We look for the shear strain between [001] and [010] that brings the band gap of Ba2TiPbO6 (Amm2) to 0.64 eV within 0.01 eV, calculating with PBEsol in CP2K 2026.2. The possible settings for a run are limited to 0, +2.25, +4.5 and +6.75 %, so the answer has to be found among these values.

The first run, at 0 %, gives 0.67 eV.
The value obtained at the extreme setting used first is too high. This leaves only the settings on one side to be examined, beginning with +4.5 %, for which the calculation gives 0.58 eV.
Assuming a straight-line dependence through the last two runs, the target would be met at about +1.5 %. At +2.25 %, the nearest available setting, the result is 0.64 eV.
That is within the tolerance, and no further run is needed.